Finding the biaxial strain in the (010) plane at which the minimum direct gap of Mg2CdHgTe4 (Cm) is 1.804 eV, within 0.006 eV, took several GLLB-SC calculations in GPAW, which I describe below. The crystal structures themselves had been relaxed beforehand with PBE. Bear in mind that the calculations can be set up at -1, 0, +1 and +2 % and at no other settings.

At 0 %, the first calculation came out at 1.791 eV. It was too low, and without a second point I had no idea which way to go, so I ran +1 % as well, giving 1.691 eV.

The change went the wrong way, so I turned around and ran -1 %. That gave 1.805 eV. Since this lies within the tolerance, the search was complete after three runs. An interpolation between the runs puts exactly 1.804 eV at around -0.93 %.

Below is the full list of those runs, kept in the order in which they were made.

| strain (%) | minimum direct gap (eV) |
|---|---|
| 0 | 1.791 |
| 1 | 1.691 |
| -1 | 1.805 |